We want to find the share of Pt replaced by Cu at which CoPtO2 (R-3m) has a density of 11.3 g/cm³, to within 0.3 g/cm³. The calculations are done with PBEsol in VASP. The runs can only be carried out at the following settings: 0, 25, 50, 75 and 100 %.

We start at 0 % and obtain 11.8 g/cm³. The first run used a setting at one end of the available range, and its result came out too high. Only settings on one side are left to try, so the next run uses 50 %. It gives 9.3 g/cm³. The target lies between the results at 0 % and 50 %, so we try 25 %, which lies between them. It gives 10.5 g/cm³. The search ends without a match. The settings 0 % and 25 % are neighbours, and the target of 11.3 g/cm³ lies between their results, but neither result is within the tolerance. The closer of the two is 0 %, with 11.8 g/cm³. A straight line between the two results reaches the target at about 10 %.